### Finding the strain along [0001] under uniaxial stress that gives ZrSn3S8 (R-3m) a target minimum direct gap

Using PBEsol in GPAW 26.7.0, we looked for the strain along [0001] under uniaxial stress at which the minimum direct gap of ZrSn3S8 (R-3m) equals 0.53 eV to within 0.01 eV. The calculations can only be carried out at 0, +1.2, +2.4 and +3.6 %, so the answer has to come from among these settings.

The first run, at 0 %, gives 0.65 eV.
The first run used the setting at the very end of the range, and its result came out too high. That leaves only the settings on one side of it, so the next run used +2.4 %, which gave 0.57 eV.
A linear estimate based on the last two runs suggests about +3.6 %, so the next run is at +3.6 %, which comes out at 0.53 eV.
This meets the tolerance, and the search is finished.

For reference, all of these runs are collected here in the order in which they were made.

```
strain (%)	minimum direct gap (eV)
0	0.65
2.4	0.57
3.6	0.53
```